**Picking one of the crystals of space group R3 that contain oxygen by its band gap**

The goal is to find which of 11 crystals of space group R3 that contain oxygen has a band gap of 3.5 eV, within 0.1 eV. The band gap is calculated with r2SCAN in VASP, one candidate at a time. A relaxation with PBE was done first. The calculations here use the resulting structures. The mean atomic mass does not need to be calculated. The table lists it for every candidate.

```
candidate   mean atomic mass (u)
HfTiAlCuO6                 41.29
ScMnBi2O6                  61.38
Li2TiWO6                   34.16
Li2NbPO6                   23.38
TiAl2BiO6                  40.68
ScAl2BiO6                  40.39
Ti2AgSbO6                  42.14
LaScAlBiO6                 51.58
Mn2BiSbO6                  53.66
Fe2RuBiO6                  51.77
LiTaNbAgO6                 48.47
```

We use a trend to guide the search. For crystals of space group R3 that contain oxygen, earlier results link a higher mean atomic mass to a smaller band gap in most cases.

The search begins with Mn2BiSbO6. Its band gap is 0.0 eV. This is too low. The next choice is Li2TiWO6, which has a lower mean atomic mass of 34.16 u. Its result is 3.3 eV. The value lies below the target. A crystal with a lower mean atomic mass is therefore next. This is Li2NbPO6, at 23.38 u. The result is 3.5 eV. The target of 3.5 eV is met within the tolerance. The search over crystals took three runs.